# Which value of the pressure gives GeSnO4 (Cmmm) the wanted lattice parameter b

Using rigid-ion Morse in LAMMPS, we searched for the pressure at which GeSnO4 (Cmmm) has a lattice parameter b of 6.51 Å, within 0.01 Å. Only 0, 2.5, 5 and 7.5 GPa are available as settings for the runs.

Starting at 0 GPa, we obtain 6.58 Å. The current result is too high. Because pressure usually shortens the lattice parameters, the search moved to 5 GPa, which gave 6.53 Å.

A straight line through the last two runs reaches the target at about 7.0 GPa. The nearest available setting is 7.5 GPa, which gives 6.51 Å. The target was 6.51 Å, and this result is within the tolerance. The search ended after three runs.